# Tuning the volume per atom of Ba4Br6O (P6_3mc) by strain along [0001] under uniaxial stress

To find the strain along [0001] under uniaxial stress at which the volume per atom of Ba4Br6O (P6_3mc) comes to 35.129 Å³ within 0.020 Å³, we ran PBE calculations in VASP. Runs were only possible at -2.25, -1.5, -0.75 and 0 %.

A first run was made at -0.75 % and gave 35.007 Å³. Because stretching a crystal usually gives it more volume and the last result was too low, the next setting followed directly: 0 %. Its run gave 35.126 Å³. This was within the tolerance, so the search ended after two runs.